### Matching a required ionisation energy within a set of films that contain tellurium

Among 11 films that contain tellurium, a crystal with an ionisation energy of 5.0 eV, within 0.1 eV, was sought. Candidates were calculated one after another using PBE in the unnamed code. Values of band gap for each candidate, taken from earlier calculations, were as follows.

```
candidate	crystal structure	film	band gap (eV)
HgTe(10-10)	P3_221	13.7 Å	0.723
HgZnTe2(11-20)	R3m	4.5 Å	1.640
ZnHg2TeS2(100)	Imm2	8.6 Å	1.147
Sc2GeTe3Se(100)	Imm2	5.8 Å	0.864
Ge2Sb2Te5(010)	Cm	12.2 Å	0.536
CdTe(110)	zinc blende	11.7 Å	1.246
CdPbTe2(11-20)	R-3m	9.0 Å	0.763
MgHgTeSe(11-20)	R3m	11.2 Å	1.124
ZnCdTeSe(11-20)	R3m	19.7 Å	1.020
Cd2Hg2Te3Se(11-20)	R3m	4.6 Å	1.482
Mg6Te2SeS3(10-10)	P31m	12.8 Å	2.549
```

The choice was guided by earlier results for films that contain tellurium: in most of them, a larger band gap came with a higher ionisation energy.

The search began with HgTe(10-10), whose ionisation energy came out as 4.8 eV. The result was below the target, so the next candidate had a larger band gap. This was ZnCdTeSe(11-20) (1.020 eV), which gave 5.4 eV. The last two results, joined by a straight line, suggested a band gap of about 0.822 eV. The next run was therefore for Sc2GeTe3Se(100), at 0.864 eV, and gave 4.9 eV. Its result lay close enough to the target of 5.0 eV, so this was the crystal that was looked for.